The target is a mean nearest-neighbour distance of 2.23 Å, with a tolerance of 0.04 Å. The candidates are 12 crystals of space group R-3m. The mean nearest-neighbour distance comes from PBE calculations in CP2K, one crystal at a time. The mean atomic mass of each candidate is already known and listed below.

\begin{tabular}{lr}
\hline
candidate & mean atomic mass (u) \\
\hline
SnCN2 & 39.68 \\
Ti5C2N3 & 30.54 \\
BaPb3Se2S2 & 122.62 \\
K6CrIrF12 & 35.34 \\
SrPb3Se2S2 & 116.41 \\
Hf5Al2C3 & 98.24 \\
MgSiN2 & 20.10 \\
ZrHfN2 & 74.43 \\
CoCuSi4 & 39.14 \\
Ca2TeSe & 71.68 \\
WMo4 & 113.53 \\
CaPb3Se2S2 & 110.47 \\
\hline
\end{tabular}

For crystals of space group R-3m, the mean atomic mass and the mean nearest-neighbour distance mostly rise together. Earlier results show this. The choice of the next candidate follows it.

SrPb3Se2S2 is calculated first. It gives 3.06 Å. This is too high. A crystal with a lower mean atomic mass is next: SnCN2, with 39.68 u. It gives 1.59 Å. Linear estimate from the last two results: mean atomic mass of about 73.09 u. Nearest remaining candidate: ZrHfN2, at 74.43 u. Result: 2.26 Å. This crystal is the match. The search took three runs.